At what thickness of a film with (0001) faces does the surface energy of WSi2 (P6_222) come to 2.094 J/m², within 0.008 J/m²? To find out, calculations were run with r2SCAN in VASP. Calculations are available only at the settings 4.4, 6.6, 8.8 and 11 Å.

Starting at 8.8 Å, the calculation produces 2.040 J/m². Since the result is too low and its dependence on the setting is not yet known, a second calculation is made at 4.4 Å, giving 2.194 J/m².

The target is bracketed by the runs at 4.4 Å and 8.8 Å. A calculation at 6.6 Å, in between, gives 2.094 J/m². The result falls within the tolerance, which ends the search after three runs.